# Biaxial strain in the (001) plane as a control on the in-plane stress of ZrTi6N7 (C2/m)

We search for the biaxial strain in the (001) plane that brings the in-plane stress of ZrTi6N7 (C2/m) to -7.879 GPa within 0.800 GPa, using SevenNet-l3i5 in SevenNet 0.13.0. Runs are available at -1.5, -0.75, +0.75 and +1.5 % and at no other setting.

The search begins at -0.75 %, which gives -3.962 GPa. It is known that more stretching needs more tensile stress. As the present result is too high, the search continues with -1.5 % and finds -8.116 GPa. This falls inside the tolerance, and no further run is needed. From an interpolation between the runs, we estimate that -1.457 % gives exactly -7.879 GPa.